For Si2SnC3 (Cm), we vary the biaxial strain in the (001) plane until the minimum direct gap matches 1.338 eV within 0.010 eV. All runs use WC in SIESTA 5.4.2. We relax all crystal structures with PBE before these calculations. The available settings are limited to -1.5, -0.75, 0, +0.75 and +1.5 %.

We start at 0 % and obtain 1.241 eV. This is too low, and a single run does not show which way to go, so we add a run at −1.5 %. It gives 1.119 eV. A straight line through the last two runs reaches the target at about +1.19 %. The nearest available setting is +1.5 %, which gives 1.331 eV. This lies within the tolerance of the target, and the search ends here.